The question is at which share of S replaced by Se the volume per atom of NaYS2 (R-3m) reaches 24.49 Å³, within 0.10 Å³. I answered it with PBEsol calculations in the unnamed code. Only 0, 33.3, 50, 83.3 and 100 % are available as settings for the runs, so intermediate values can't be checked directly.

First run: 100 %, giving 24.92 Å³.

Since the first run used an extreme setting and its value was too high, the search can only move one way from there. The next run, with 50 %, gave 23.50 Å³.

From the last two runs, a linear estimate gives about 85 %. The next run is at 83.3 %, the closest setting available, and it gives 24.45 Å³.

That sits within the tolerance of the target, so no further runs are needed. Total: three runs.